I look among 15 crystals that contain silicon for one with a shear modulus of 59.6 GPa within 3.0 GPa, calculating each candidate in turn with SevenNet-l3i5 in SevenNet 0.13.0.

From earlier calculations, I already have the formation energy for every candidate:

```
candidate           formation energy (eV/atom)
TaNbVSi6 (P2)                           -0.476
ZrHfSiGeO8 (I-4m2)                      -2.837
Hf3Co3Si2Ge (P-6)                       -0.781
V4Co4SiGe3 (P-43m)                      -0.325
MgZn2Si2GeP6 (Cm)                       -0.215
Zr3Si3N8 (R3)                           -1.111
Zr2TiSiO8 (Cmmm)                        -2.949
TiV3CoPd3Si4 (Pm)                       -0.596
HfTiSi2Ge2 (C2)                         -0.460
Si5Sn3 (Pm)                              0.163
Mg4SiSnO8 (P3m1)                        -2.404
NbVMoSi6 (P2)                           -0.483
Si6SnPb (P-42m)                          0.259
TiSiO4 (Pnc2)                           -2.750
Si3Sn5 (P3m1)                            0.171
```

In earlier results for crystals that contain silicon, the shear modulus mostly falls as the formation energy rises, so a higher formation energy points to a lower shear modulus. I picked candidates on that basis.

Si6SnPb comes first, and its shear modulus is 26.4 GPa.

The result is too low. I move to a lower formation energy and try Hf3Co3Si2Ge (-0.781 eV/atom), which gives 59.4 GPa.

This crystal meets the target of 59.6 GPa, which ends the search.